# Finding the strain along [001] under uniaxial stress that gives Ge2Sb2Te5 (Cm) a chosen volume per atom

For Ge2Sb2Te5 (Cm), the question is which strain along [001] under uniaxial stress brings the volume per atom to 32.190 Å³ within 0.060 Å³. Calculations with PET-MAD-S 1.6 in UPET 0.3.1 were used to find out. In practice, runs were possible at the following settings and no others: -3, -1.5, 0, +1.5 and +3 %.

I started at -3 %, which gives 31.213 Å³.
It is known that stretching a crystal usually gives it more volume. As the result up to this point was too low, this pointed towards 0 %, which gave 31.849 Å³.
The last two runs, joined by a straight line, point to about +1.6 %. At +1.5 %, the closest setting to that, the value is 32.172 Å³.
Since this is within the tolerance, the search stopped at this point, having taken three runs.